I want to find, among 9 crystals that contain lithium, one with an effective electron mass of 0.911 mₑ, within 0.030 mₑ. I compute the candidates one after another with PBEsol in Quantum ESPRESSO. All structures used here had first been relaxed with PBE.

Before starting, I collect the known minimum direct gap of each candidate from earlier calculations in a table.

| candidate | structure | minimum direct gap (eV) |
|---|---|---|
| NaLi2F3 | I4/mmm | 7.163 |
| LiTa2AuO6 | R3 | 1.778 |
| LiInTe2 | I4/mcm | 0.544 |
| LiCuS | P6_3/mmc | 0.709 |
| Li2TaNbO6 | P4/m | 2.354 |
| Li2TaSbO6 | R3 | 3.121 |
| LiBiTe2 | R-3m | 1.037 |
| Li2SnF6 | P-31m | 4.954 |
| Li2TaPO6 | R3 | 3.476 |

Among crystals that contain lithium, a larger minimum direct gap has mostly gone with a larger effective electron mass in earlier results. I let this guide my choice. Run 1: LiInTe2, with an effective electron mass of 0.211 mₑ. The value is below the target. I move to Li2TaPO6, whose minimum direct gap is larger (3.476 eV), and obtain 1.179 mₑ. Drawing a straight line through the last two results gives a minimum direct gap of about 2.664 eV for the target. Of those left, Li2TaNbO6 is closest, at 2.354 eV. The result is 0.450 mₑ. A straight line through the last two results puts the target at a minimum direct gap of about 3.064 eV. Among the remaining candidates, Li2TaSbO6 comes nearest (3.121 eV). It gives 0.673 mₑ. Outcome: no crystal found. The window for the minimum direct gap set by the results and the search rule runs from 3.121 eV to 3.476 eV, and I have no untried candidate inside it. Closest result: Li2TaSbO6, 0.673 mₑ.